### The effective hole mass across crystals of four elements: looking for a given value

Which of 10 crystals of four elements has an effective hole mass of 1.9 mₑ, within 0.1 mₑ? To find out, I calculated the effective hole mass for one candidate at a time. I used PBE in the unnamed code. The next table shows one value per candidate. It is the band gap, taken from earlier calculations.

| candidate | band gap (eV) |
|---|---|
| NaLiAg2O2 (C2/c) | 1.08 |
| Cd2AgCCl (P4/mmm) | 0.68 |
| ZrHf2SnO8 (R3m) | 2.53 |
| ZrHf2SnS8 (I-42m) | 0.95 |
| ZnCdGe2O6 (R3) | 1.83 |
| Y2TaNbO8 (P1) | 2.91 |
| LuYTa2O8 (P2) | 4.19 |
| CaSnB2O6 (R-3) | 3.72 |
| Li2GaInO4 (P-6m2) | 2.03 |
| RbK2Mn2F7 (I4/mmm) | 1.57 |

We use a trend to guide the search. For crystals of four elements, earlier results link a larger band gap to a larger effective hole mass in most cases.

First, Cd2AgCCl is calculated. The result is 0.4 mₑ. This result is too low. So the next candidate should have a larger band gap. I chose ZrHf2SnO8, with a band gap of 2.53 eV. It gives 1.0 mₑ. This is too low. The next choice is CaSnB2O6, which has a larger band gap of 3.72 eV. Its result is 2.6 mₑ. From the last two results, a straight line points to a band gap near 3.20 eV. Among those left, Y2TaNbO8 has the closest value, 2.91 eV. The calculation gives 1.9 mₑ. This crystal meets the target. No further candidates need to be checked.